Finding the strain along [001] under uniaxial stress that gives Pb2SeS (P2_1/m) a chosen mean nearest-neighbour distance

The question here is which strain along [001] under uniaxial stress sets the mean nearest-neighbour distance of Pb2SeS (P2_1/m) to 3.0246 Å, within 0.0006 Å, and we answer it with MACE-MPA-0 calculations in MACE 0.3.16. Calculations are possible at -2.4, -1.2, 0, +1.2 and +2.4 % and at no intermediate or further settings.

At 0 %, the first run yields 3.0278 Å. The value so far is too high. Since stretching a crystal usually moves its atoms apart, the next run moves to -2.4 %, which gives 3.0218 Å. From a linear estimate through the last two runs, the target lies at about -1.3 %. The closest setting we can use is -1.2 %, which gives 3.0248 Å. With this value inside the tolerance, no further run is needed.